This search concerned the strain along [111] under uniaxial stress needed for FeCo (CsCl type) to reach a volume per atom of 11.56 Å³, within 0.01 Å³. The volume per atom was calculated with EAM, using LAMMPS. Only the settings 0, +1, +2 and +3 % were available for the runs.

Starting at 0 %, the first result was 11.37 Å³. The value so far was too low. Since stretching a crystal usually gives it more volume, the next run used +1 %, which gave 11.44 Å³. A linear estimate from the last two runs put the target at about +2.7 %, so the next run was made at the nearest available setting, +3 %. It gave 11.56 Å³. The search was therefore finished, having reached 11.56 Å³ within the tolerance.